## Finding the biaxial strain in the (11-20) plane at which GaAlN2 (P3m1) reaches a target mean nearest-neighbour distance

Target: a mean nearest-neighbour distance of 1.899 Å for GaAlN2 (P3m1), within 0.001 Å. Setting to vary: biaxial strain in the (11-20) plane. Each value is calculated with PBEsol in Quantum ESPRESSO. The setting is limited to a fixed set. It can take -1, 0, +1 and +2 %, and nothing in between.

The search begins at 0 %, where the value is 1.910 Å. So far the value is too high. Physics helps here: stretching a crystal usually moves its atoms apart. The next run therefore uses -1 % and gives 1.899 Å. Close enough. The search stops after two runs.